# Choosing the biaxial strain in the (0001) plane that gives Ge3N4 (P6_3/m) a wanted minimum direct gap

The question is at which biaxial strain in the (0001) plane the minimum direct gap of Ge3N4 (P6_3/m) reaches 1.099 eV, within 0.040 eV. Calculations with LDA in GPAW 26.7.0 answer it. The geometries come from an earlier relaxation with PBE, a separate method. Runs can be carried out at 0, +1, +2 and +3 % and at no other settings.

At 0 %, the first run gives 1.838 eV. With the starting setting at the edge of what is available and its result above the target, the search can only proceed in one direction. It moves to +2 %, where the calculation returns 1.351 eV. By a linear estimate, the target lies at about +3.0 %. We take the nearest available setting, +3 %. The result is 1.079 eV. The result falls inside the tolerance. The search is complete.